At which biaxial strain in the (001) plane does the density of NbReSi4 (C2/m) reach 7.777 g/cm³, within 0.020 g/cm³? Calculations with PBE in VASP 6.6.1 answer this. Calculations are available only at the following settings: 0, +0.8, +1.6 and +2.4 %.

A first calculation at 0 % yields 7.810 g/cm³.

So far the result is too high. It is known that stretching a crystal usually lowers its density. The search therefore continues with +0.8 % and obtains 7.720 g/cm³.

Neither 0 % nor +0.8 % gives a result within the tolerance, although the target of 7.777 g/cm³ falls between them and no setting lies in between. Of the two, 0 % comes closer, with 7.810 g/cm³. A straight line through both results meets the target at roughly +0.29 %.